The question for this part of the work was which of 9 crystals that contain indium reaches an effective electron mass of 0.25 mₑ, within 0.01 mₑ. We answered it with r2SCAN calculations in GPAW, one candidate after another. The structures used here were relaxed beforehand with LDA. Earlier calculations have already given the minimum direct gap for every candidate, and these values are collected in the following table.

<table>
<tr><th>candidate</th><th>structure</th><th>minimum direct gap (eV)</th></tr>
<tr><td>Al2In2SbAs3</td><td>Pm</td><td>0.98</td></tr>
<tr><td>AlGaIn2O6</td><td>R3</td><td>3.22</td></tr>
<tr><td>Ga5InAs3P3</td><td>P3m1</td><td>0.68</td></tr>
<tr><td>AlGa2InS6</td><td>R3</td><td>1.92</td></tr>
<tr><td>Al2In2As3P</td><td>Pm</td><td>1.40</td></tr>
<tr><td>Al3InN4</td><td>Pm-3m</td><td>4.20</td></tr>
<tr><td>InCdS2Cl</td><td>P2/m</td><td>1.37</td></tr>
<tr><td>Al3In3As5P</td><td>P3m1</td><td>1.16</td></tr>
<tr><td>In2AsP</td><td>Pmn2_1</td><td>0.70</td></tr>
</table>

Among crystals that contain indium, a larger minimum direct gap has generally gone together with a larger effective electron mass in earlier results, so the search was steered accordingly.

The first candidate was InCdS2Cl, whose effective electron mass came out as 0.22 mₑ. The result was too low. We therefore chose a candidate with a larger minimum direct gap, AlGa2InS6 with 1.92 eV, and obtained 0.15 mₑ. Against our expectation, AlGa2InS6 took us further from the target, which shows that the minimum direct gap is not the only factor involved. The search went on nonetheless. As that fell short of the target, AlGaIn2O6 followed, a crystal with a larger minimum direct gap (3.22 eV), and it gave 0.26 mₑ. The search therefore stopped with this crystal as the one being looked for.